We calculate the mean nearest-neighbour distance of 12 crystals of space group P6/mmm one after the other with SevenNet-l3i5 in SevenNet, until a value lies within 0.040 Å of 2.884 Å.

The mean atomic mass of each candidate is known in advance:

```
candidate,mean atomic mass (u)
LuNi5,78.1
CsC8,25.4
TiCo6Si6,43.8
PtPb,201.1
NbMoB4,38.7
FeSn,87.3
HfCo6Ge6,74.5
FeGe,64.2
FeSi,42.0
IrPb,199.7
MoO3,36.0
YCo4B,55.9
```

Earlier results for crystals of space group P6/mmm show that those with a higher mean atomic mass mostly have a larger mean nearest-neighbour distance. This guides the choice of candidates.

The search begins with MoO3, which gives 1.925 Å.

Since the value is below the target, the next candidate has a higher mean atomic mass: IrPb at 199.7 u, giving 2.857 Å.

This crystal fits the requirement within the tolerance, which completes the search after two runs.